Here is our question. At which biaxial strain in the (11-20) plane does the mean nearest-neighbour distance of Al2GaInN4 (P3m1) reach 1.9428 Å, within 0.0020 Å? We answer it with SevenNet-0 calculations in SevenNet. Keep in mind that only a few settings are available. They are -1, 0, +1 and +2 %.

Our starting point is +2 %. There the calculation gives 1.9672 Å.

The current value is too high. Here the physics helps, since stretching a crystal usually moves its atoms apart. The next setting is therefore 0 %. It gives 1.9478 Å.

The direction was correct, but the step was too small. So we try −1 %. The result is 1.9367 Å.

Look at −1 % and 0 %. No other setting lies between them. The target of 1.9428 Å falls between their results. But both results miss the tolerance. So the search ends with 0 % as the closest, at 1.9478 Å. Drawing a straight line between the two results gives about −0.5 %.

For reference, the following table collects all the runs in the order we made them.

| strain (%) | mean nearest-neighbour distance (Å) |
|---|---|
| 2 | 1.9672 |
| 0 | 1.9478 |
| −1 | 1.9367 |